### Which share of Cd replaced by Mg gives CdSe (zinc blende) the mean nearest-neighbour distance I want

I wanted the share of Cd replaced by Mg at which CdSe (zinc blende) has a mean nearest-neighbour distance of 2.601 Å, to within 0.004 Å. To find it, I ran HSE06 in the unnamed plane-wave code. The only settings available for runs are 0, 25, 50, 75 and 100 %.

I began with 75 % and got 2.589 Å. That is too low, and one run does not show which way to go, so I tried 25 %. It gives 2.612 Å.

From a linear estimate over the last two runs, the target should be near 49 %. The nearest setting I can use is 50 %: 2.600 Å. 50 % gives 2.600 Å, close enough to 2.601 Å. Done after three runs.